The strain along [001] under uniaxial stress is sought at which LaNi2Ge2 (I4/mmm) has a uniaxial stress of −0.5 GPa within 0.1 GPa. Each run is an LDA calculation in VASP 6.6.1. The choice of setting is restricted to -1, -0.5, +0.5 and +1 %.

At +1 %, the first result is 0.9 GPa.
The value so far is too high. Since more stretching needs more tensile stress, the next setting is +0.5 %, which gives 0.5 GPa.
Moving further in the same direction, a run at −0.5 % gives −0.5 GPa.
The target −0.5 GPa is met within the tolerance, which ends the search after three runs.